Which of 12 crystals that contain selenium reaches a density of 6.066 g/cm³? A deviation of up to 0.200 g/cm³ is accepted. The candidates are calculated one after the other, using PBEsol in CP2K.

The following table gives each candidate with its mean atomic mass, known beforehand.

| candidate | structure | mean atomic mass (u) |
|---|---|---|
| Y4PSe3 | Pm-3m | 78 |
| NbBiSe4 | Cmmm | 103 |
| SnPb2Se3 | P-3m1 | 128 |
| SbSe3 | P4/mmm | 90 |
| Ga2SeS | Pmn2_1 | 63 |
| AlSi2Se6 | C222 | 62 |
| Al2GaInSe6 | P-3m1 | 71 |
| Al2SeS | Pmn2_1 | 41 |
| Pt2Pb3SeS4 | Cm | 122 |
| Ba2ZrTiSe6 | Fm-3m | 89 |
| TaCu3TeSe3 | R3m | 92 |
| ZnSe | zinc blende | 72 |

The choice of candidates relies on earlier results for crystals that contain selenium. There, the density mostly rises with the mean atomic mass. Those with a higher mean atomic mass mostly have a higher density. The first candidate is Al2SeS. Its density comes out as 2.807 g/cm³. The result falls short. The search moves to a higher mean atomic mass. The candidate is Ba2ZrTiSe6, at 89 u. The result is 5.502 g/cm³. A straight line through the last two results puts the target at a mean atomic mass of about 99 u. Among those left, NbBiSe4 comes nearest, at 103 u. It gives 6.058 g/cm³. Its value meets the target of 6.066 g/cm³ within the tolerance. The search stops with this crystal.